Searching single layers for a wanted in-plane Young's modulus

We look for a crystal with an in-plane Young's modulus of 73.46 N/m, within 3.00 N/m. There are 8 single layers to choose from. Each candidate is calculated on its own, with LDA in GPAW. The table below shows the mean nearest-neighbour distance for each candidate. These values come from earlier calculations.

| candidate | mean nearest-neighbour distance (Å) |
|---|---|
| Al2SeS | 2.3632 |
| WTeSe | 2.5820 |
| NbTeSe | 2.6270 |
| Sb | 2.7967 |
| Ga2SeS | 2.3827 |
| WS2 | 2.3834 |
| PtSeS | 2.3976 |
| ZrO2 | 2.0819 |

Earlier results for single layers show a pattern. Those with a larger mean nearest-neighbour distance mostly have a lower in-plane Young's modulus. This guides our choice.

Candidate 1 is WTeSe. We get an in-plane Young's modulus of 116.04 N/m. The result is too high, so we go to a larger mean nearest-neighbour distance. The next candidate is Sb (mean nearest-neighbour distance 2.7967 Å). We get 44.17 N/m. The linear estimate for the mean nearest-neighbour distance is about 2.7092 Å. No crystal left matches it exactly. NbTeSe comes closest with 2.6270 Å and gives 73.09 N/m. So this crystal is the one we wanted. We stop.